In this exercise, the pressure is varied until the volume per atom of NiCu (Cmmm) lies within 0.04 Å³ of 11.14 Å³. The volume per atom is calculated with EAM in LAMMPS. For this exercise, the available settings are limited to 0, 3, 6, 9 and 12 GPa.

A first calculation at 0 GPa yields 11.55 Å³. So far the result is too high, and it is known that pressure lowers the volume per atom. The search therefore continues with 6 GPa and obtains 11.12 Å³. With this, the result is within the tolerance and we stop after two runs. Between the runs, an interpolation puts the exact value of 11.14 Å³ at about 5.72 GPa.